**Finding a crystal with a chosen effective hole mass among crystals of three elements**

Using PySCF with PBEsol, I determine which of 14 crystals of three elements has an effective hole mass of 0.726 mₑ, to within 0.030 mₑ, by calculating one candidate after another. I took the crystal structures from a previous relaxation with r2SCAN. The table below lists the band gap of each candidate, taken from earlier calculations.

| candidate | structure | band gap (eV) |
|---|---|---|
| B3P2N | P3m1 | 0.79 |
| TiZnN2 | P3m1 | 1.02 |
| Sc5GaN6 | P-6m2 | 0.94 |
| B3AsP2 | P3m1 | 0.99 |
| Y5GaN6 | P-6m2 | 0.98 |
| LiIrS2 | P-3m1 | 1.05 |
| KIrS2 | P-3m1 | 1.14 |
| CsGeBr3 | cubic perovskite | 0.44 |
| LiSbS2 | P3m1 | 0.56 |
| CsZnSb | P-6m2 | 0.35 |
| TaIrGe | half-Heusler | 0.90 |
| Si2SnC3 | P6_3mc | 1.10 |
| B3Sb2As | P3m1 | 0.63 |
| CsGeCl3 | cubic perovskite | 0.73 |

For crystals of three elements, earlier results show the band gap and the effective hole mass mostly rising together: a larger band gap, a larger effective hole mass. I choose the candidates with this in mind.

1. I start with CsGeCl3. Its effective hole mass comes out as 0.075 mₑ.
2. With the result below the target, I go to a larger band gap and calculate KIrS2 (1.14 eV). It gives 0.899 mₑ.
3. From a straight line through the previous two points, I expect the target at a band gap of roughly 1.05 eV. I calculate LiIrS2 (1.05 eV), the nearest one left, and obtain 0.718 mₑ.

This is the crystal sought. The search is complete.